## Choosing the biaxial strain in the (001) plane to tune the strain normal to the plane of SnO2 (rutile)

We searched for the biaxial strain in the (001) plane that brings the strain normal to the plane of SnO2 (rutile) to 1.5 % within 0.2 %, using rigid-ion Morse in LAMMPS 22 Jul 2025. We can run at -3, -1.5, +1.5 and +3 % and at no other setting.

A first calculation at +3 % yields −1.6 %. The current value is too low. A crystal that is stretched in a plane usually gets thinner across it, so −1.5 % is the next choice, and it gives 1.0 %.

From a straight line through the last two runs, the estimate is −2.4 %. The run at −3 %, nearest to it, gives 2.1 %. No available setting reaches 1.5 % within tolerance. It lies between the results for the neighbours −3 % and −1.5 %, of which −1.5 % is closer, with 1.0 %. A straight line between them gives about −2.2 %.